The question was which of 8 crystals that contain gallium had an elastic constant C33 of 351 GPa, within 10 GPa. We calculated the elastic constant C33 one candidate at a time, with PBE in VASP 6.6.1. Each candidate had a mean nearest-neighbour distance from previous calculations. These values are listed below.

\begin{tabular}{lrr}
\hline
candidate & structure & mean nearest-neighbour distance (Å) \\
\hline
Ga2BAs3 & P3m1 & 2.29 \\
Ga3AlAs4 & P3m1 & 2.48 \\
Al3GaS6 & R3 & 2.39 \\
YGaO3 & P3m1 & 2.00 \\
YGaN2 & P-4m2 & 2.09 \\
Cs2GaAgCl6 & P-3m1 & 2.71 \\
Al2GaN3 & P3m1 & 1.91 \\
Al2GaInO6 & R3 & 1.94 \\
\hline
\end{tabular}

We relied on a trend seen in crystals that contain gallium. Where the mean nearest-neighbour distance was larger, the elastic constant C33 was mostly lower. The next candidate was picked on that basis. The search began with Cs2GaAgCl6, which gave 30 GPa. This was too low. We picked YGaN2, with a smaller mean nearest-neighbour distance of 2.09 Å. The result was 161 GPa. The result was below the target. We chose Al2GaN3, whose mean nearest-neighbour distance was smaller at 1.91 Å. It gave 408 GPa. A straight line through the last two results put the target at a mean nearest-neighbour distance of about 1.95 Å. Of the crystals left, Al2GaInO6 came nearest, with 1.94 Å. It gave 317 GPa. The target window for mean nearest-neighbour distance was set at 1.91 Å to 1.94 Å. It followed from the earlier results and the rule that guided the search. No candidate left untried had a mean nearest-neighbour distance inside it. The nearest value was Al2GaInO6's, 317 GPa. The search ended there.